The aim is to find the biaxial strain in the (010) plane at which the density of W3MoSe2S6 (Imm2) equals 8.133 g/cm³ to within 0.030 g/cm³. Calculations were performed with GFN1-xTB in tblite 0.8.0. Calculations are available only at -2, -1, 0, +1 and +2 %.

The first run, at −1 %, gives 7.995 g/cm³.
Because stretching a crystal usually lowers its density and the present value is too low, setting −2 % was taken next. It gave 8.136 g/cm³.
This value lies within the tolerance of the target, and the search stops here.